Finding the biaxial strain in the (0001) plane that gives AlN (wurtzite) the mean nearest-neighbour distance we want

The question was at which biaxial strain in the (0001) plane the mean nearest-neighbour distance of AlN (wurtzite) reaches 1.909 Å, within 0.002 Å. I answered it with PBEsol calculations in VASP 6.6.1. Keep in mind that the calculations can only be done at -2, -1, 0, +1 and +2 %.

At -2 %, the first result was 1.869 Å. With the current value too low, and given that stretching a crystal usually moves its atoms apart, the sensible next step was -1 %. It produced 1.880 Å. Drawing a straight line through the last two results puts the target near +1.6 %, so I went to the closest setting, +2 %, and got 1.909 Å. Since that falls inside the tolerance, no further runs were needed. In total it took three runs.